The pressure at which LaFeO3 (R-3c) has the wanted maximum atomic spin moment

Goal: find the pressure at which LaFeO3 (R-3c) has a maximum atomic spin moment of 2.25 μB (±0.01 μB). All runs used WC in GPAW. All structures had been relaxed with PBEsol before these runs. Runs are only available at 0, 4, 8 and 12 GPa.

A first run at 0 GPa gives 2.48 μB. The value from the first run, at the edge of the available settings, is too high. That leaves one direction only, and 8 GPa gives 2.33 μB. The last two runs, joined by a straight line, put the target near 12.3 GPa. The closest available, 12 GPa, gives 2.25 μB. That is close enough, so the search stops after three runs.